Formation energy screening across crystals that contain indium

Question: which of 8 crystals that contain indium has a formation energy of -1.155 eV/atom, within 0.020 eV/atom? Formation energy was calculated one candidate at a time with PBEsol in VASP. The mean atomic mass of each candidate is already known:

\begin{tabular}{lrr}
\hline
candidate & structure & mean atomic mass (u) \\
\hline
Ga2InB2N5 & I-4m2 & 35 \\
Al2GaInN4 & P4/mmm & 37 \\
Al2GaIn2Sb5 & Imm2 & 96 \\
LaZn2InAs & P4/nmm & 92 \\
MnInCu2 & Heusler & 74 \\
ScAl2InN4 & I-4 & 34 \\
In6PN5 & P3m1 & 66 \\
InGeSbTe4 & I-4m2 & 117 \\
\hline
\end{tabular}

Among crystals that contain indium, a higher mean atomic mass has mostly gone with a higher formation energy in earlier results, so the search uses that.

First candidate: MnInCu2, with a formation energy of 0.090 eV/atom. Above target, so the next candidate has a lower mean atomic mass: ScAl2InN4 at 34 u. It gives -1.150 eV/atom. This crystal meets the target within the tolerance. Total: two runs.